We look for a crystal among 8 crystals that contain oxygen whose mean nearest-neighbour distance is 2.16 Å, to within 0.01 Å. Each candidate is calculated separately with CHGNet 0.3.0+D3(BJ), using the chgnet package.

Each candidate is listed below with its mean atomic mass, which is known in advance.

```
candidate,structure,mean atomic mass (u)
PbO,Pbcm,112
In2O3,R-3c,56
Al2O3,R-3,20
ScInCu2O4,P-31m,44
HC5SIO,P2_1/c,26
Zr2TiPb3O9,Cm,66
SnO2,Pbcn,50
Bi2O3,Fd-3m,93
```

The choice is guided by earlier results for crystals that contain oxygen. In those, crystals with a higher mean atomic mass mostly show a larger mean nearest-neighbour distance. The first calculation, for Zr2TiPb3O9, gives 2.08 Å. Since we are below the target, we move to a higher mean atomic mass. Bi2O3, at 93 u, gives 2.15 Å. Hence this crystal is the one we set out to find, and the search ends.